Which of 12 crystals of space group P-6m2 that contain nitrogen has a density of 3.2 g/cm³, within 0.4 g/cm³? The density is calculated with optB88-vdW in CP2K, one candidate at a time. Each candidate is listed below with its known mean atomic mass.

| candidate | mean atomic mass (u) |
|---|---|
| B2AsN | 27.64 |
| TaNbCN | 74.97 |
| ZnSi4PbN2 | 51.62 |
| ZnGe4PbN2 | 73.89 |
| Ta2CN | 96.98 |
| HfVN2 | 64.36 |
| TiNbN2 | 42.20 |
| ZnSiN2 | 30.37 |
| GaBPN | 31.38 |
| AlBPN | 20.69 |
| WN2 | 70.62 |
| NbMoN2 | 54.22 |

Among crystals of space group P-6m2 that contain nitrogen, earlier results link a higher mean atomic mass to a higher density in most cases. This guides the search.

Ta2CN is calculated first. It gives 14.4 g/cm³. This lies above the target. We therefore try ZnSiN2, whose mean atomic mass is lower, at 30.37 u. Its result is 4.0 g/cm³. The last two results suggest, on a straight line, a mean atomic mass of about 25.25 u. So B2AsN comes next, with 27.64 u. It gives 3.4 g/cm³. The crystal matches the target within the tolerance. The search ends.